At what pressure does the density of ZnSO4 (F-43m) reach 2.34 g/cm³, to within 0.01 g/cm³? Calculations with PBEsol in Quantum ESPRESSO 7.5 answer the question. Any answer has to come from a short list, since runs are available at 0, 1.5, 3, 4.5 and 6 GPa and nowhere in between.

We begin at 0 GPa, which yields 2.26 g/cm³. Because pressure raises the density, a value that is too low points towards 3 GPa. Running that setting yields 2.34 g/cm³. That lies within the tolerance, and no further runs are needed.